The question is which biaxial strain in its plane gives BiSbS3 (single layer) a mean nearest-neighbour distance of 2.7211 Å, with a tolerance of 0.0010 Å. Runs with LDA in CP2K 2026.2 settle it. Our calculations admit no settings other than 0, +0.8, +1.6 and +2.4 %.

The first run, at +2.4 %, gives 2.7383 Å. So far the value is too high. Given that stretching a crystal usually moves its atoms apart, the search turns to +0.8 %, where the calculation yields 2.7240 Å. The direction is correct, yet the step falls short. The next run, at 0 %, lies further on and yields 2.7170 Å. The target 2.7211 Å falls between the results for 0 % and +0.8 %, which neighbour each other among the settings. Since neither result lies within the tolerance, the search ends with +0.8 % as the closest setting, at 2.7240 Å. A straight line between the two results reaches the target near +0.47 %.

The table below collects the runs just described and keeps the order in which they were carried out.

\begin{tabular}{lr}
\hline
strain (\%) & mean nearest-neighbour distance (Å) \\
\hline
2.4 & 2.7383 \\
0.8 & 2.7240 \\
0 & 2.7170 \\
\hline
\end{tabular}